### Setting the mean nearest-neighbour distance of ZrHfSiGeO8 (I-4) through the biaxial strain in the (001) plane

The aim here is to find the biaxial strain in the (001) plane that gives ZrHfSiGeO8 (I-4) a mean nearest-neighbour distance of 1.791 Å within 0.002 Å. All calculations were done with PBE in the unnamed plane-wave code. Only -1.6, -0.8, 0, +0.8 and +1.6 % can be used as settings.

The first run, at 0 %, gives 1.800 Å. The value so far is too high. Since stretching a crystal usually moves its atoms apart, I moved to -1.6 %, which gave 1.785 Å. A linear estimate from the last two points gives about -0.96 %, so I chose the nearest available setting, -0.8 %. This yields 1.792 Å. The value is within the tolerance, so the search was complete after three runs.